**Tuning the lattice parameter c of BN (P-6m2) through the share of N replaced by C**

For BN (P-6m2), where does the lattice parameter c hit 6.6160 Å, to within 0.0006 Å, as we vary the share of N replaced by C? We find out with rVV10 in the unnamed plane-wave code. What we have to work with is a fixed set of settings, namely 0, 3.12, 5.56 and 12.5 %.

Beginning at 3.12 %, the result is 6.6223 Å.

We're too high, and we need a second point to see the trend, so we run at 12.5 %. The result is 6.6162 Å.

That is close enough, and with two runs made the search is finished.